### Finding the biaxial strain in the (0001) plane that gives AlCuTe2 (P3m1) a chosen volume per atom

What biaxial strain in the (0001) plane brings the volume per atom of AlCuTe2 (P3m1) to 26.517 Å³? We accept anything within 0.060 Å³ and find it with AM05 calculations in VASP. Keep in mind that runs are possible only at -3, -2, -1 and 0 %, and at no other setting.

A first run at 0 % gives 27.268 Å³.

Here the physics tells us where to go: stretching a crystal usually gives it more volume. Our value is too high, so we step to -2 % and get 26.491 Å³.

This result is close enough to the target of 26.517 Å³, which ends the search.